Which of 12 crystals that contain oxygen has an elastic constant C44 of 36.7 GPa, within 3.0 GPa? We calculate the elastic constant C44 for one candidate at a time, with BLYP in SIESTA 5.4.2.

Here is the mean nearest-neighbour distance of each candidate, as known from earlier calculations.

| candidate | structure | mean nearest-neighbour distance (Å) |
|---|---|---|
| BaTiO3 | cubic perovskite | 2.2058 |
| CaTiO3 | cubic perovskite | 2.1219 |
| PbTiO3 | cubic perovskite | 2.1721 |
| LaGa2BiO6 | R3 | 2.0970 |
| NaTaO3 | cubic perovskite | 2.1685 |
| SrTiO3 | cubic perovskite | 2.1539 |
| WO3 | P4/nmm | 1.8518 |
| ScGa2BiO6 | R3 | 2.0386 |
| KTaO3 | cubic perovskite | 2.1963 |
| WO3 | P6/mmm | 1.9302 |
| TaAgO3 | cubic perovskite | 2.1807 |
| TiSiO4 | F-43m | 1.6795 |

We draw on earlier results for crystals that contain oxygen. In these, a larger mean nearest-neighbour distance mostly means a higher elastic constant C44. That steers the choice.

We start with LaGa2BiO6. The result is 46.6 GPa.

Above the target. Next comes ScGa2BiO6, with a smaller mean nearest-neighbour distance of 2.0386 Å. It gives 38.5 GPa.

This is within the tolerance of the target, and the search stops after two runs.